The share of Se replaced by S that gives InSe (R3m) a chosen lattice parameter a

At which share of Se replaced by S does the lattice parameter a of InSe (R3m) reach 3.9290 Å? A deviation of 0.0080 Å is allowed. The runs use PBE+D3(BJ) in VASP 6.6.1. The settings at which a calculation may be performed are restricted to 0, 25, 50, 75 and 100 %.

At 25 %, the first run yields 4.0062 Å. The value is above the target. The direction is not yet known. A second run at 75 % gives 3.9241 Å. This result is within the tolerance. In total the search used two runs. For exactly 3.9290 Å, interpolation between the runs gives about 72.0 %.